Here the question is which of 12 crystals that contain magnesium reaches an elastic constant C12 of 102.75 GPa, give or take 3.00 GPa. The elastic constant C12 is computed for one candidate at a time, with MACE-MPA-0+D3(BJ) in MACE 0.3.16.

Earlier calculations provide the volume per atom of all candidates, listed here.

| candidate | structure | volume per atom (Å³) |
|---|---|---|
| Mg2Zn4Te3Se3 | P3m1 | 26.844 |
| MgCu2GeTe4 | I-4 | 28.082 |
| MgSn3O4 | P4mm | 17.677 |
| MgPbO2 | P4mm | 16.991 |
| MgZnSi2O6 | R3 | 8.969 |
| Mg4SiGeO8 | F-43m | 9.908 |
| Mg2Ga2Te2S3 | P-3m1 | 23.752 |
| MgZnCdTe3 | P3m1 | 32.246 |
| CaMgPBr | R3m | 23.829 |
| Mg2AlAgSe4 | I-42m | 25.096 |
| MgSe | zinc blende | 26.094 |
| Mg2Cd4Te3Se3 | P3m1 | 31.173 |

Earlier results for crystals that contain magnesium show that those with a larger volume per atom mostly have a lower elastic constant C12, and we use this to guide the choice.

First, Mg2Ga2Te2S3 is calculated, with a result of 38.04 GPa. The result is too low. Going to a smaller volume per atom leads us to Mg4SiGeO8 (volume per atom 9.908 Å³), with a result of 103.13 GPa. That is within the tolerance, so the search ends with this crystal.